Using PBE in VASP 6.6.1, we calculate the formation energy of 10 crystals that contain vanadium one by one until one reaches -1.0678 eV/atom within 0.0700 eV/atom. The following table collects the volume per atom of the candidates, taken from earlier calculations.

| candidate | structure | volume per atom (Å³) |
|---|---|---|
| NbVN2 | Pmma | 9.76 |
| NbVSiGe | Pmmm | 15.22 |
| TaVN2 | P-3m1 | 9.89 |
| GdV2Ge2 | I4/mmm | 17.76 |
| La2VGe6 | C2/m | 21.65 |
| V3MnP3 | C2/m | 12.84 |
| VAlSn2O8 | I-4 | 10.65 |
| NbVC2 | Imma | 10.22 |
| VBO3 | R-3c | 9.12 |
| V2GeSn | P3m1 | 19.56 |

The search draws on earlier results for crystals that contain vanadium, in which the formation energy is mostly higher where the volume per atom is larger.

We begin with NbVC2, which gives -0.5000 eV/atom.

Too high. The next candidate, VBO3, has a smaller volume per atom (9.12 Å³) and yields -2.3243 eV/atom.

A linear estimate from the last two results suggests a volume per atom of about 9.88 Å³. Among those left, TaVN2 is nearest, at 9.89 Å³. Its result is -0.9636 eV/atom.

A linear estimate from the last two results suggests a volume per atom of about 9.83 Å³. Among those left, NbVN2 is closest with 9.76 Å³. Its result is -1.0812 eV/atom.

The search therefore ends with this crystal after four runs.